Starting from 12 films that contain silicon, candidates were calculated one by one with PBE in Quantum ESPRESSO 7.5 to find one with a work function of 4.9 eV, within 0.1 eV.

The table below lists the mean nearest-neighbour distance of the candidates, taken from earlier calculations.

| candidate | crystal structure | film | mean nearest-neighbour distance (Å) |
|---|---|---|---|
| CoAuSi4(11-20) | R-3m | 7.8 Å | 2.3190 |
| WMoSi2Ge2(010) | Cmmm | 16.2 Å | 2.6024 |
| W3SiGe5(010) | Fmm2 | 14.1 Å | 2.5995 |
| Hf4ZnSi(100) | I422 | 13.2 Å | 2.7251 |
| TiSi(100) | Cmmm | 3.7 Å | 2.6827 |
| TiMoSi4(110) | F222 | 8.2 Å | 2.4903 |
| NiPdSi2(100) | Pmn2_1 | 3.4 Å | 2.2370 |
| Co2NiSi6(100) | I4/mmm | 5.7 Å | 2.3043 |
| CoPdSi2(100) | P2_1 | 9.3 Å | 2.3755 |
| CoMoSi(001) | Pnma | 10.4 Å | 2.3551 |
| Ti2SiC(100) | P2_1/m | 9.3 Å | 2.2079 |
| WMoSi4(100) | C2/m | 7.9 Å | 2.5472 |

The choice of the next candidate was guided by earlier results for films that contain silicon: in these, a larger mean nearest-neighbour distance was mostly found together with a smaller work function.

1. TiSi(100) was taken as the first candidate. Its work function was 3.7 eV.
2. Being too low, this pointed to a crystal with a smaller mean nearest-neighbour distance. The choice was CoAuSi4(11-20), with 2.3190 Å, and it gave 4.9 eV.

The value was within the tolerance, so this crystal was taken as the result of the search.